At which share of In replaced by Sc does the Debye temperature of NaInS2 (R-3m) equal 319 K, within 6 K? Calculations with PET-OMAD-S in UPET 0.3.1 settle it. The search is limited to 0, 33.3, 66.7 and 100 %. Runs cannot be made at any other setting.

First run: at 66.7 %, the value is 381 K. The result lies above the target. A second setting is needed to see the trend. At 0 %, the value is 323 K. That is close enough to 319 K. No further runs are needed.